Calculations with LDA in GPAW are used to find which of 10 crystals of space group Cm that contain sulfur has a band gap of 0.699 eV to within 0.050 eV, treating one candidate at a time. All calculations used structures that had previously been relaxed with PBEsol.

The following table lists the candidates with their previously known mean atomic mass.

| candidate | mean atomic mass (u) |
|---|---|
| Cd7HgS8 | 77.75 |
| MnZnS2 | 46.11 |
| Hg4SeS3 | 122.19 |
| CdHgS2 | 94.28 |
| ScAlGaInS6 | 44.88 |
| Hg2SeS | 128.05 |
| InSbTe2S | 104.77 |
| Sb4Te3SeS2 | 101.29 |
| ZnCd3SeS3 | 72.22 |
| Sc2AlGaS6 | 37.90 |

Among crystals of space group Cm that contain sulfur, earlier results indicate that a higher mean atomic mass mostly goes with a smaller band gap. The search uses this as a guide. The first calculation concerns CdHgS2. Its band gap comes out at 0.173 eV. Because the result lies below the target, the choice falls on a crystal with a lower mean atomic mass, namely ZnCd3SeS3 (72.22 u). The calculated value is 0.817 eV. A linear estimate through the last two points indicates a mean atomic mass of about 76.26 u for the target. The remaining candidate nearest to this is Cd7HgS8, at 77.75 u, which gives 0.710 eV. This satisfies the tolerance, so the crystal is the one sought. The search required three runs in total.